This section finds, by PBE calculations in VASP 6.6.1, the thickness of a film with (11-20) faces at which the electron affinity of AlH3 (R-3c) comes within 0.060 eV of 4.535 eV. The crystal structures were relaxed beforehand with PBEsol. Calculations are available only at 4.4, 6.6, 8.8 and 11 Å.

Starting at 4.4 Å, the value obtained is 3.344 eV. Run 1 was placed at a boundary setting and returned a value below the target. All remaining candidates lie on one side of it. The next run, at 6.6 Å, returned 3.963 eV. The target has not yet been reached in this direction. At 11 Å, further on, the value is 4.497 eV. This is within the tolerance of the target, and the search ends.

Runs are tabulated below in the sequence in which they were performed.

```json
[
  {"thickness (Å)": 4.4, "electron affinity (eV)": 3.344},
  {"thickness (Å)": 6.6, "electron affinity (eV)": 3.963},
  {"thickness (Å)": 11, "electron affinity (eV)": 4.497}
]
```